**Si3Sn (Fmm2): density against biaxial strain in the (010) plane**

This run series determines the biaxial strain in the (010) plane at which the density of Si3Sn (Fmm2) reaches 3.49 g/cm³, within 0.01 g/cm³. Each run is a PBEsol calculation in GPAW. Calculations are restricted to the settings -1.5, -0.75, 0, +0.75 and +1.5 %.

The first run is at +0.75 %. It gives 3.40 g/cm³. The current value is too low. It is known that stretching a crystal usually lowers its density. The search therefore moves to -0.75 %, which gives 3.46 g/cm³.

The last two results define a straight line. This line meets the target at about -1.50 %. The next run uses the nearest setting, -1.5 %, and gives 3.49 g/cm³. The target of 3.49 g/cm³ is reached within the tolerance. The search stops after three runs.